Dependence of the band gap of WMoS4 (single layer) on strain along the line at right angles to a shortest lattice vector under uniaxial stress

A target band gap of 1.73 eV, with a tolerance of 0.01 eV, is set for WMoS4 (single layer). The required strain along the line at right angles to a shortest lattice vector under uniaxial stress is located by calculations with PW91 in FLEUR MaX-R8.1. The crystal structures had been relaxed beforehand with PBEsol. Runs are possible only at the following settings: 0, +1, +2 and +3 %.

A first run is made at +3 % and gives 1.64 eV. The first run was made at one end of the available settings, and its value was too low. Only settings on one side remain, so +1 % was run next. It gave 1.78 eV.

A straight line through the last two runs reaches the target at about +1.7 %. The nearest available setting, +2 %, gives 1.73 eV. The tolerance is met, and the search is concluded after three runs.